The question here is which of 13 crystals that contain molybdenum has a volume per atom of 21.6 Å³, within 0.2 Å³. The volume per atom is calculated for one candidate at a time with PBE+D3(BJ) in VASP.

The mean atomic mass is already known for every candidate and is listed below.

```
candidate            mean atomic mass (u)
Mo3Sb7 (Im-3m)                      114.0
Mo2Se3S (P3m1)                       76.8
MoS2 (Cm)                            53.4
MoS2 (R3m)                           53.4
MoS2 (C2/m)                          53.4
Mo3Si (Pm-3n)                        79.0
MoS2 (CdI2 type)                     53.4
MoN2 (R3m)                           41.3
MoS2 (R-3m)                          53.4
InMoSbO6 (P2_12_12)                  47.6
MoS2 (P1)                            53.4
MoS2 (P-6m2)                         53.4
MoS2 (P-3m1)                         53.4
```

As earlier results for crystals that contain molybdenum show, those with a higher mean atomic mass tend to have a larger volume per atom, which serves as a guide in choosing candidates.

Starting with MoS2 (P1), the calculation gives 17.2 Å³. Too low a result points to a higher mean atomic mass, and Mo3Si, at 79.0 u, is calculated next, yielding 14.3 Å³. The result for Mo3Si moved away from the target, against the rule of thumb, so mean atomic mass is not all that counts. The search continues. Next comes Mo3Sb7, chosen for its higher mean atomic mass of 114.0 u because the last result was too low, and it yields 21.7 Å³. This crystal is therefore the one that was sought.